We want to know at which biaxial strain in the (001) plane the mean nearest-neighbour distance of ZrTi2Pb3O9 (P4mm) comes to 2.0607 Å, allowing 0.0020 Å either way. PBEsol calculations in VASP will tell us. The settings you can choose from are -2, -1, 0, +1 and +2 %, and nothing in between can be run.

At 0 %, the first calculation gives 2.0439 Å. We move to +1 %, since the value so far is too low and stretching a crystal usually moves its atoms apart. This run gives 2.0530 Å. Drawing a straight line through the last two results, we expect the target at about +1.8 %. We run at the closest available setting, +2 %, and get 2.0617 Å. That is close enough: +2 % gives 2.0617 Å, within the tolerance. The search is finished after three runs.

The table gives the complete set of runs described above, from first to last.

| strain (%) | mean nearest-neighbour distance (Å) |
|---|---|
| 0 | 2.0439 |
| 1 | 2.0530 |
| 2 | 2.0617 |